### Target elastic constant C11 among elemental crystals

The aim is to find a crystal among 9 elemental crystals whose elastic constant C11 is 106.69 GPa, accurate to 10.00 GPa. Candidates are run one at a time with SevenNet-0 in SevenNet 0.13.0. The table below lists the mean nearest-neighbour distance for each candidate, taken from earlier calculations.

| candidate | structure | mean nearest-neighbour distance (Å) |
|---|---|---|
| Ca | bcc | 3.7794 |
| Co | fcc | 2.4907 |
| Mg | bcc | 3.0936 |
| Sb | fcc | 3.3903 |
| Fe | fcc | 2.4708 |
| C | diamond | 1.5464 |
| Mn | fcc | 2.4808 |
| Al | hcp | 2.8456 |
| Ti | bcc | 2.8163 |

In earlier work on elemental crystals, the elastic constant C11 has generally been lower where the mean nearest-neighbour distance is larger, so we pick candidates with that in mind. Starting with Ca, the result is 15.37 GPa. This is below the target, so we move to a crystal with a smaller mean nearest-neighbour distance, namely Sb (3.3903 Å), which gives 46.73 GPa. The linear estimate from the last two results is a mean nearest-neighbour distance of about 2.6463 Å. The closest remaining candidate is Co, at 2.4907 Å, which gives 168.52 GPa. From a straight line through the last two results, the mean nearest-neighbour distance we want is about 2.9474 Å. The nearest remaining candidate is Al (2.8456 Å), giving 113.09 GPa. This crystal is the one sought, which ends the search after four runs.